The task is to find, among 8 films with (010) faces, one with an electron affinity of 1.652 eV, give or take 0.100 eV. Candidates are calculated one by one with rSCAN in VASP 6.6.1. Before any of these values were calculated, the structures were relaxed using r2SCAN. Previous calculations supply the band gap of all the candidates, gathered in the table below.

<table>
<tr><th>candidate</th><th>crystal structure</th><th>film</th><th>band gap (eV)</th></tr>
<tr><td>HfSiO4(010)</td><td>Cmmm</td><td>9.8 Å</td><td>1.642</td></tr>
<tr><td>Al2GaInSb4(010)</td><td>Cm</td><td>11.0 Å</td><td>0.816</td></tr>
<tr><td>Al2GaSb2As(010)</td><td>Imm2</td><td>19.1 Å</td><td>0.747</td></tr>
<tr><td>SrSnS2(010)</td><td>P2_1/c</td><td>17.5 Å</td><td>1.837</td></tr>
<tr><td>Y2O3(010)</td><td>Pccn</td><td>18.2 Å</td><td>2.382</td></tr>
<tr><td>BeCd4Te3Se2(010)</td><td>Cm</td><td>8.7 Å</td><td>1.972</td></tr>
<tr><td>Nb2O5(010)</td><td>Pmmn</td><td>19.3 Å</td><td>1.562</td></tr>
<tr><td>Al4CO4(010)</td><td>Cmc2_1</td><td>8.6 Å</td><td>0.838</td></tr>
</table>

The choice is guided by what earlier results show for films with (010) faces: those with a larger band gap mostly have a smaller electron affinity. We start with BeCd4Te3Se2(010), which gives 3.858 eV. The last result is too high. Going to a larger band gap means Y2O3(010), with 2.382 eV, and its result is 1.649 eV. This crystal is the one the search set out to find.